## Biaxial strain in the (0001) plane that gives Ge2BiSbTe5 (R3m) the wanted mean nearest-neighbour distance

The goal is a mean nearest-neighbour distance of 2.957 Å for Ge2BiSbTe5 (R3m), within 0.002 Å. The setting varied is the biaxial strain in the (0001) plane. Calculations use rev-vdW-DF2 in Quantum ESPRESSO. Only the settings -1.6, -0.8, 0, +0.8 and +1.6 % are available for runs.

At 0 %, the first run gives 2.973 Å. The value so far is too high. Since stretching a crystal usually moves its atoms apart, the next setting is taken from the side this points to. That setting is -0.8 %. It gives 2.964 Å. The last two results define a straight line. This line meets the target at about -1.42 %. The next run uses the nearest setting, -1.6 %, and gives 2.956 Å. The result is close enough to the target. The search finishes after three runs.